Which pressure gives NbBiO4 (I-4m2) a change in volume per atom of −8.479 %, within 0.400 %? To find out, we ran PBE calculations in Quantum ESPRESSO at several settings. Only the settings 5, 10, 15 and 20 GPa were available for the runs.

The first run, at 5 GPa, gives −3.262 %.
The starting setting was at one end of the range, and the value it produced is too high. This leaves only settings on one side to try. We therefore continue with 15 GPa, which yields −8.444 %.
This is within the tolerance of the target, so the search ends here.